Our goal is a band gap of 0.8 eV, within 0.1 eV, among 10 crystals that contain phosphorus. We compute the band gap of one candidate after another with PBEsol+D3 in GPAW. The calculations start from crystal structures that PBEsol has already relaxed.

Our starting point is the mean atomic mass of each candidate, listed below.

```
candidate    structure  mean atomic mass (u)
K4ZnP2            R-3m                 40.53
Al3GaBi2SbP         Cm                 90.17
AlGa2InSbP3         Pm                 61.99
GaIn3As3P         Pmm2                 83.74
AlGa5PN5            Cm                 39.72
Ga4As3P           Amm2                 66.83
Ga2Sb2As3P          Cm                 79.84
K4CdP2            R-3m                 47.25
K4HgP2            R-3m                 59.85
K4BeP2            R-3m                 32.48
```

For crystals that contain phosphorus, earlier results link a higher mean atomic mass to a smaller band gap in most cases. We let this steer the search.

We begin the search with Ga2Sb2As3P and obtain 0.0 eV. The value is too low. Next comes K4CdP2, whose mean atomic mass of 47.25 u is lower, and it gives 0.9 eV. That value matches the target, 0.8 eV, and the search ends after two runs.